Searching among crystals of four elements for a chosen elastic constant C12

We search 10 crystals of four elements for one with an elastic constant C12 of 44.8 GPa, give or take 4.0 GPa, running PET-OMAD-S in UPET for one candidate at a time.

For each candidate, the mean nearest-neighbour distance is already known from earlier calculations. The table collects these values.

```
candidate   structure  mean nearest-neighbour distance (Å)
Cs2NaScF6       Fm-3m                               2.2779
In4B2Sb3P3       P3m1                               2.3841
HfNb3CN3        Pm-3m                               2.2120
CdHg3Se2S2       P3m1                               2.5644
Al5As2P2N         R3m                               2.2467
TiTaSiC           R3m                               2.2716
TiMoCN         P4/mmm                               2.1196
CaPb3Se2S2       R-3m                               2.9495
SrCd2AsP         P4mm                               2.7103
ScZnAlPd        F-43m                               2.7308
```

Among crystals of four elements, a larger mean nearest-neighbour distance mostly goes with a lower elastic constant C12, according to earlier results. The search uses this to pick candidates.

The calculation for SrCd2AsP, our first pick, gives 14.9 GPa.

Below target, so a smaller mean nearest-neighbour distance is next: CdHg3Se2S2 (2.5644 Å) gives 47.2 GPa.

This crystal fits 44.8 GPa, so the search closes after two runs.